Picking one of the crystals of space group Immm by its mean nearest-neighbour distance

We look for a mean nearest-neighbour distance of 2.0069 Å, within 0.0400 Å, among 13 crystals of space group Immm. The mean nearest-neighbour distance is calculated with r2SCAN in VASP, one candidate at a time.

For each candidate we already know the mean atomic mass. The table lists it.

```
candidate,mean atomic mass (u)
GaSnF5,40.49
HfTa4C5,96.23
Ge5Se4S,71.11
CoIr2Si6,67.99
TiSi3O8,21.68
Cs3HF2,72.96
Y2TaP3O,66.81
ZnPb2S3,95.99
Pt2Mo,162.04
AgW3,164.85
Y2Se3,82.95
Sc2InN3,41.13
GaIn3Te3Se,109.49
```

We can lean on earlier results for crystals of space group Immm. In those, crystals with a higher mean atomic mass mostly had a larger mean nearest-neighbour distance. The choice follows this trend. We begin with Ge5Se4S and get 2.7668 Å. Too high. The next candidate should have a lower mean atomic mass. We choose GaSnF5, whose mean atomic mass is 40.49 u, and get 1.9521 Å. A linear estimate through the last two points gives a mean atomic mass of about 42.55 u. Among the remaining crystals, Sc2InN3 is nearest (41.13 u). We get 2.2444 Å. So far the results point to a window. The wanted crystal should have its mean atomic mass between 40.49 u and 41.13 u. That follows from the data and from the rule we searched by. But no untried candidate sits in that window, so the search closes empty. Closest so far: GaSnF5, with 1.9521 Å.